Using LDA in GPAW, runs at several settings of the share of Be replaced by Zn are made until the band gap of BeO (wurtzite) lies within 0.200 eV of 0.697 eV. The crystal structures were relaxed beforehand with PBE. Calculations are available only at 0, 16.7, 83.3 and 100 %.

A first calculation at 0 % gives 7.323 eV. The value from the first run, at the end of the range, is too high. The search therefore continues on the one remaining side with 83.3 %, which yields 1.170 eV. The value moved toward the target without reaching it. A run further on, at 100 %, gives 0.663 eV. The target value 0.697 eV is reached within the tolerance, which ends the search.